**Solving for biaxial strain in the (001) plane at a prescribed density of BaSrTi2O6 (P4/mmm)**

Task: find the biaxial strain in the (001) plane at which BaSrTi2O6 (P4/mmm) has a density of 5.587 g/cm³ (tolerance 0.009 g/cm³). Method: r2SCAN, in VASP. Only the settings -0.8, 0, +0.8 and +1.6 % are available for calculation.

Starting at +0.8 %: 5.529 g/cm³.

The value so far is too low. Since stretching a crystal usually lowers its density, the next setting is -0.8 %, on the side this indicates. It gives 5.649 g/cm³.

By a straight line through the last two points, the target lies at about +0.03 %. Next run at 0 %, the nearest possible setting, gives 5.589 g/cm³.

The target is 5.587 g/cm³, and this result is within the tolerance. Total: three runs.